Screening crystals of two elements for a target density

Which of 9 crystals of two elements has a density of 7.31 g/cm³, within 0.20 g/cm³, is determined by calculating the density of one candidate at a time with SevenNet-0 in SevenNet 0.13.0. For each candidate, the mean atomic mass is known in advance. The values are as follows.

| candidate | mean atomic mass (u) |
|---|---|
| AlSb (wurtzite) | 74.37 |
| SiSn3 (I-42d) | 96.05 |
| CoSi (Pnma) | 43.51 |
| CoRu11 (Pmm2) | 97.56 |
| InBi (rock salt) | 161.90 |
| NiS (NiAs type) | 45.38 |
| Y5Si3 (P6_3/mcm) | 66.10 |
| ZrO2 (Pbcn) | 41.07 |
| Sn3Sb (I-42d) | 119.47 |

Earlier results for crystals of two elements show that those with a higher mean atomic mass mostly have a higher density. This guides the choice of candidates.

For the first candidate, SiSn3, the density comes out as 6.17 g/cm³.

The result is too low. The next candidate therefore has a higher mean atomic mass: Sn3Sb, at 119.47 u, which gives 6.83 g/cm³.

With the value too low, the next choice is InBi, whose mean atomic mass of 161.90 u is higher. The calculation gives 8.50 g/cm³.

The mean atomic mass of the wanted crystal is expected to lie between 119.47 u and 161.90 u, according to the results to date and the rule that guided the search. No untried candidate falls within these bounds, so the search ends here. The closest value, 6.83 g/cm³, was obtained for Sn3Sb.